The target is a density of 6.473 g/cm³ for RuP2 (Pnnm), with a tolerance of 0.020 g/cm³. The pressure is varied between runs, each calculated with SevenNet-l3i5 in SevenNet. At settings other than 0, 4, 8 and 12 GPa, no runs could be done.

Starting at 0 GPa, one obtains 6.122 g/cm³.

The current result is too low, and pressure raises the density. This fixes the side on which the next setting is chosen. At 4 GPa the calculation gives 6.243 g/cm³.

A linear estimate from the last two results places the target near 11.6 GPa. The run is made at 12 GPa, the closest available setting, and yields 6.461 g/cm³.

The result therefore agrees with the target of 6.473 g/cm³ within the tolerance, and no further run is needed.